Task: among 13 crystals of the NiAs type, find one with a lattice parameter a of 3.8336 Å ± 0.0500 Å. Each candidate is calculated separately with PW91 in VASP 6.6.1.

For all candidates, the mean atomic mass is known in advance:

```
candidate  mean atomic mass (u)
NbRh                         98
ScSe                         62
NbCu                         78
ScTe                         86
GaAs                         72
MoN                          55
AlN                          20
WP                          107
NbPt                        144
WN                           99
SiC                          20
AuSn                        158
SiGe                         50
```

Earlier results for crystals of the NiAs type show that those with a higher mean atomic mass mostly have a larger lattice parameter a. This guides the choice of candidates.

NbCu comes first and gives 4.0523 Å. Above the target. Next is ScSe, whose mean atomic mass is lower at 62 u, with a result of 3.7975 Å. The crystal fits the target 3.8336 Å. The search is finished.